Finding the pressure that gives BaF2 (fluorite) a chosen band gap

For BaF2 (fluorite), we search for the pressure that brings the band gap to 7.634 eV, accepting any result within 0.020 eV. All runs use r2SCAN in GPAW 26.7.0. Runs are available at 0, 2, 4, 6 and 8 GPa and at no other settings.

We begin at 0 GPa and obtain 7.365 eV. With the starting setting at the edge of what is available and its result below the target, the search can only proceed in one direction. It moves to 4 GPa, where the calculation returns 7.597 eV. The last step did not go far enough, although its direction was right. A run further along, at 6 GPa, yields 7.692 eV. We therefore have to stop without a setting that meets the target. The results for 4 GPa and 6 GPa bracket the target of 7.634 eV, but both miss the tolerance. 4 GPa comes closest, giving 7.597 eV. A straight line between the two results crosses the target at about 4.8 GPa.